At what strain along [010] under uniaxial stress does the minimum direct gap of Al4AsP3 (Cm) come to 1.72 eV (within 0.02 eV)? To find out, we ran revPBE calculations in GPAW. The crystal structures had been relaxed with r2SCAN before these calculations. Runs can only be done at the following settings: -3.6, -2.4, -1.2 and 0 %.

The first result, at 0 %, is 1.77 eV. The first run already used the setting at one end of the range, and the result came out too high. That leaves only the settings on one side, so the next run uses -2.4 %, which gives 1.58 eV.

The target sits between -2.4 % and 0 %, so we go to -1.2 % and get 1.69 eV. This search finishes without a setting inside the tolerance. The closest result is 1.69 eV, from -1.2 %. The target of 1.72 eV falls between the results of the neighbouring settings -1.2 % and 0 %, and a straight-line estimate places it near -0.8 %.